## Surface energy across films with (111) faces

The question is which of 10 films with (111) faces has a surface energy of 1.654 J/m², within 0.050 J/m². I calculated the surface energy for one candidate at a time, with SevenNet-l3i5 in SevenNet.

From earlier calculations we have the mean nearest-neighbour distance for each candidate:

```
candidate      crystal structure    film  mean nearest-neighbour distance (Å)
Fe3Pt(111)            Cu3Au type   6.4 Å                               2.5081
TiZn3(111)            Cu3Au type  13.4 Å                               2.7242
Ti3Ag(111)            Cu3Au type   9.3 Å                               2.7430
Rb2TeCl6(111)              Fm-3m  18.3 Å                               2.7971
CdPt3(111)            Cu3Au type   9.2 Å                               2.8152
W(111)                       bcc   6.4 Å                               2.5245
VPt3(111)             Cu3Au type   9.0 Å                               2.6527
ThTl3(111)            Cu3Au type  11.0 Å                               3.3005
Cu(111)                      fcc   4.1 Å                               2.5548
Al3Rh(111)            Cu3Au type   4.4 Å                               2.5996
```

The choice was guided by earlier results for films with (111) faces. In those, a larger mean nearest-neighbour distance mostly came with a lower surface energy. I started with Ti3Ag(111), which gives 0.969 J/m². The value is too low. Next came Al3Rh(111), with a smaller mean nearest-neighbour distance of 2.5996 Å. That gives 0.864 J/m². Al3Rh(111) took the result further from the target. That shows the mean nearest-neighbour distance is only a rough guide. Since the value was below the target, Fe3Pt(111) was tried next, with a smaller mean nearest-neighbour distance of 2.5081 Å. The result was 1.625 J/m². That settles it, after three runs in total.